Finding a crystal with a set bulk modulus among crystals that contain magnesium

We have 11 crystals that contain magnesium and want one with a bulk modulus of 54.18 GPa, allowing 4.00 GPa. Calculations with MACE-MPA-0 in MACE are made for one candidate at a time.

The mean nearest-neighbour distance of each candidate is known from earlier calculations and is listed below.

| candidate | mean nearest-neighbour distance (Å) |
|---|---|
| Mg2Ga3InO8 (R-3m) | 2.023 |
| CaMgRh4O8 (F-43m) | 2.069 |
| Mg2ZnCdS4 (Cm) | 2.424 |
| Mg2ZrTiO6 (R3) | 1.988 |
| Li4MgCdO4 (C2/m) | 1.998 |
| Mg2BiSb3O12 (Cmm2) | 2.019 |
| MgGeAsN (P3m1) | 2.071 |
| MgAg2SiSe4 (I-4) | 2.442 |
| Mg5SeS4 (Cm) | 2.483 |
| MgCd2Co3O6 (P3m1) | 2.021 |
| MgGeSn2O6 (R3) | 2.107 |

Earlier results for crystals that contain magnesium show that those with a larger mean nearest-neighbour distance mostly have a lower bulk modulus. We use this to guide the choice.

The first candidate is MgAg2SiSe4, and its bulk modulus comes out as 46.99 GPa.

Since we are below the target, we choose a crystal with a smaller mean nearest-neighbour distance. MgGeSn2O6, at 2.107 Å, gives 126.09 GPa.

Joining the last two results by a straight line, we expect the target at a mean nearest-neighbour distance near 2.412 Å. The closest remaining candidate is Mg2ZnCdS4 (2.424 Å), which gives 56.66 GPa.

That is close enough to the target of 54.18 GPa, so this crystal is our answer.